Target: a density of 1.943 g/cm³ for NaCNO (R3m), within 0.004 g/cm³. Parameter: biaxial strain in the (0001) plane. Method: PBEsol in SIESTA 5.4.2. Runs are limited to -1.5, -0.75, 0, +0.75 and +1.5 %.

A first calculation at 0 % yields 1.907 g/cm³. Given that the present value is too low and that stretching a crystal usually lowers its density, the appropriate next setting is −0.75 %. It gives 1.930 g/cm³. A straight line through the last two points meets the target at about −1.17 %, so the next run is at −1.5 %, the nearest available setting. It gives 1.952 g/cm³. No setting satisfies the tolerance. The neighbouring settings −1.5 % and −0.75 % bracket the target of 1.943 g/cm³, and of these −1.5 % comes closest, with 1.952 g/cm³. Interpolating linearly between them places 1.943 g/cm³ at about −1.19 %.